For ScZnInO4 (R3m), what biaxial strain in the (0001) plane gives a band gap of 1.698 eV within 0.007 eV? Calculations with PBEsol, done in Quantum ESPRESSO, will tell us. Only a fixed set of settings is available for the runs, namely 0, +1, +2 and +3 %.

We begin at +2 % and obtain 1.766 eV. The result lies above the target, but from a single run the right direction is unknown. A run at 0 % gives 1.833 eV. The last step went the wrong way, so we try +3 %, on the other side. It gives 1.696 eV. This meets the target within the tolerance, and the search stops here. All together, three runs were made.

All runs mentioned so far appear below, listed in the order they were made.

```
strain (%)  band gap (eV)
2                   1.766
0                   1.833
3                   1.696
```